Which biaxial strain in the (001) plane gives NaAlSi2O6 (C2/c) the wanted density

Using PBE in VASP, I searched for the biaxial strain in the (001) plane at which NaAlSi2O6 (C2/c) has a density of 3.196 g/cm³, to within 0.007 g/cm³. The available runs cover -1.5, -0.75, 0, +0.75 and +1.5 % and nothing in between.

I start at 0 % and get 3.216 g/cm³. With the value too high, I used what is known from physics: stretching a crystal usually lowers its density. That pointed me to +1.5 %, and the run gave 3.145 g/cm³. A linear estimate gives about +0.42 %. The nearest available setting is +0.75 %, and there the value is 3.181 g/cm³. Neither 0 % nor +0.75 % gives a result within the tolerance, although these neighbouring settings bracket the target of 3.196 g/cm³. +0.75 % is the closer of the two, with 3.181 g/cm³. If the value changes linearly between them, the target lies at about +0.43 %.